# Looking through crystals that contain indium for a crystal of the right bulk modulus

The question is which of 14 crystals that contain indium has a bulk modulus of 177 GPa, within 4 GPa. The bulk modulus is calculated for one candidate at a time with PET-OMAD-S in UPET 0.3.1. The formation energy values below come from earlier calculations, one for each candidate.

| candidate | structure | formation energy (eV/atom) |
|---|---|---|
| GaIn4Sb3P2 | Imm2 | -0.121 |
| In3As2P | Imm2 | -0.198 |
| Al2In3SbP4 | Cm | -0.258 |
| Zn3In2 | R-3m | 0.086 |
| In5Bi2AsP2 | Cm | -0.059 |
| GaIn3Sb4 | P-43m | -0.079 |
| ScInN2 | R3m | -0.867 |
| In5BiSb4 | I-4m2 | -0.049 |
| ScInN2 | I4_1/amd | -0.913 |
| Lu2Al3In3 | Pmm2 | -0.340 |
| Y2Al3In3N8 | Cmm2 | -0.864 |
| Al3InAs3P | Pmm2 | -0.387 |
| AlIn4Sb4As | R-3m | -0.002 |
| GaInS3 | Cc | -0.609 |

Earlier results show that, for crystals that contain indium, those with a higher formation energy mostly have a lower bulk modulus. The choice of candidates follows this.

Starting with Zn3In2, the calculated bulk modulus is 51 GPa. Since the result is too low, I moved to a crystal with a lower formation energy, namely Y2Al3In3N8 (-0.864 eV/atom), which gives 145 GPa. This is too low. Going to a lower formation energy leads to ScInN2 (I4_1/amd), at -0.913 eV/atom, which gives 179 GPa. That does it: ScInN2 (I4_1/amd) gives 179 GPa, close enough to 177 GPa. The search took three runs.